**Which biaxial strain in the (010) plane yields the wanted volume per atom for Si6Ge3Sn7 (Pm)**

At what biaxial strain in the (010) plane does Si6Ge3Sn7 (Pm) have a volume per atom of 26.382 Å³, within 0.080 Å³? PET-MAD-S 1.6 runs in UPET 0.3.1 are used to find out. Runs are possible only at -1.5, 0, +1.5 and +3 %.

Run one: 0 %, giving 26.901 Å³.

Because stretching a crystal usually gives it more volume, a value that is too high calls for a move toward -1.5 %. There the result is 26.399 Å³.

That is within the tolerance of the target, so the search ends.